At which share of As replaced by P does the mean nearest-neighbour distance of Al2SbAs (P3m1) come to 2.4624 Å, within 0.0030 Å? The search answers this with PBEsol calculations in the unnamed code. Calculations are available only at 0, 33.3, 66.7 and 100 %.

The search starts at 33.3 %. The result is 2.4793 Å.

This is above the target. A second point is needed to see the trend. At 66.7 % the value is 2.4642 Å.

This value is close enough to the target. The search is complete.